At which share of Ag replaced by Cu does the Debye temperature of AgBr (rock salt) come to 160.7 K, within 2.0 K? This was determined from PBEsol calculations in VASP. Within this study, runs can be made at 0, 25, 50, 75 and 100 % and at no other setting.

Starting from 75 %, we obtain 179.4 K.
The value exceeds the target, and with a single run the direction is unknown. At 100 %, a second calculation gives 197.7 K.
A straight line through the last two runs reaches the target at about 49 %. The nearest available setting, 50 %, gives 166.2 K.
Continuing beyond the previous setting to 25 % gives 156.3 K.
Linear interpolation between the results for the adjacent settings 25 % and 50 % reaches the target of 160.7 K at about 36 %, but no available setting lies there. Both results fall outside the tolerance, and the closer one, 156.3 K, belongs to 25 %.